## Searching crystals with the antifluorite structure for a given bulk modulus

Problem: 15 crystals with the antifluorite structure are candidates for a bulk modulus of 95.3 GPa, within 6.0 GPa. We calculate them one by one with r2SCAN in VASP. Start from mean nearest-neighbour distance, known for each candidate from earlier calculations.

| candidate | mean nearest-neighbour distance (Å) |
|---|---|
| Al2Pd | 2.555 |
| K2Se | 3.328 |
| Cu2Se | 2.502 |
| Al2Ir | 2.533 |
| Pd2Si | 2.464 |
| Ca2Si | 3.104 |
| Al2Pt | 2.555 |
| Ba2Si | 3.478 |
| Al2Cu | 2.482 |
| In2Au | 2.846 |
| Cu2Ge | 2.436 |
| Sr2Si | 3.304 |
| Mg2Si | 2.740 |
| Rh2As | 2.466 |
| Rb2Se | 3.487 |

Earlier results for crystals with the antifluorite structure show that a larger mean nearest-neighbour distance mostly goes with a lower bulk modulus. This guides the choice.

Calculating Rh2As first yields a bulk modulus of 210.6 GPa. Too high, so the next pick has a larger mean nearest-neighbour distance: Sr2Si, 3.304 Å, giving 31.0 GPa. A linear estimate places the target at about 3.004 Å in mean nearest-neighbour distance. Of the remaining crystals, Ca2Si (3.104 Å) is nearest. Result: 39.2 GPa. To bring the value up, we choose a smaller mean nearest-neighbour distance. Mg2Si has 2.740 Å and gives 59.2 GPa. This is too low, so a crystal with a smaller mean nearest-neighbour distance comes next: Cu2Se, with a mean nearest-neighbour distance of 2.502 Å. It gives 92.9 GPa. This is the one looked for. It agrees with 95.3 GPa within the tolerance.